Finding the pressure that gives CoSi (P2_13) the wanted volume per atom

Using r2SCAN in VASP 6.6.1, we looked for the pressure at which the volume per atom of CoSi (P2_13) comes to 10.222 Å³, allowing a deviation of 0.020 Å³. Calculations are available only at 0, 4, 8 and 12 GPa, so the answer is limited to these settings.

We started at 4 GPa, which gives 10.363 Å³.

The value so far is too high, and since pressure lowers the volume per atom, the next run moved to 8 GPa, which gave 10.213 Å³.

With this the target of 10.222 Å³ is met within the tolerance, and the search is complete.